**Finding the biaxial strain in the (100) plane that gives TiO2 (I4_1/amd) a set volume per atom**

The volume per atom of TiO2 (I4_1/amd) depends on the biaxial strain in the (100) plane. We look for the setting that gives 11.033 Å³, within 0.030 Å³. Each run uses Buckingham in LAMMPS. Our data set gives results at -1.6, -0.8, 0, +0.8 and +1.6 % only.

The search starts at 0 %, with a result of 11.335 Å³. Our current result is too high. Because stretching a crystal usually gives it more volume, we choose -0.8 % next. That run gives 11.191 Å³. The linear estimate from the last two runs is about -1.68 %. The nearest setting we can use is -1.6 %. The result is 11.047 Å³. This meets the target of 11.033 Å³. The search ends.

The table lists every run above in the order it was made.

| strain (%) | volume per atom (Å³) |
|---|---|
| 0 | 11.335 |
| -0.8 | 11.191 |
| -1.6 | 11.047 |